Here the question is which of 11 crystals of space group Pm-3m reaches a mean nearest-neighbour distance of 1.520 Å, within 0.040 Å. We answer it by calculating one candidate after another with PBEsol in VASP.

The table below lists the mean atomic mass of each candidate, which is already known.

```
candidate  mean atomic mass (u)
AlFe3Ge                      53
MgAg3C                       72
La4Te3S                     121
ZnSn3S4                      69
Ca3BiAs                      81
GaFe3N                       50
Lu3InC                      130
HfCr3N4                      49
Zr3HfC4                      63
CaC6                         16
LiAg3Cl4                     59
```

The search draws on a trend among crystals of space group Pm-3m: in earlier results, those with a higher mean atomic mass mostly show a larger mean nearest-neighbour distance.

We begin with LiAg3Cl4 and obtain 2.701 Å.

To bring the result down, the next candidate is CaC6, whose mean atomic mass of 16 u is lower. It gives 1.545 Å.

With this result, the search has found the crystal it looks for.